### Which of the crystals of space group P-3m1 has the wanted minimum direct gap

The task is to find which of 13 crystals of space group P-3m1 has a minimum direct gap of 3.2 eV, within 0.1 eV. The minimum direct gap is calculated for one candidate at a time, with r2SCAN in the unnamed code. We begin from the formation energies obtained in earlier calculations, shown for each candidate in the table that follows.

```
candidate   formation energy (eV/atom)
ScAl2GaO6                      −3.0946
Rb2PtC2                        −0.2106
BaSrO2                         −2.7959
ScGa2InS6                      −1.0134
Ba3Ti2SnO9                     −3.0936
Cu3IBr2                        −0.1976
In2O3                          −1.6802
Pb3SeS2                        −0.6859
LaGa2BiO6                      −2.1705
SrCd2As2                       −0.7928
Cs2PtC2                        −0.2277
Zr2GeO6                        −2.7753
WMo2O9                         −2.0573
```

Earlier results for crystals of space group P-3m1 show that those with a higher formation energy mostly have a smaller minimum direct gap, and we use this to guide the choice of the next candidate.

1. We start with Cu3IBr2 and obtain a minimum direct gap of 0.7 eV.
2. The value is too low. A lower formation energy should help, so we take LaGa2BiO6, whose formation energy is −2.1705 eV/atom, and obtain 3.1 eV.

We have therefore found the crystal in question and can stop here.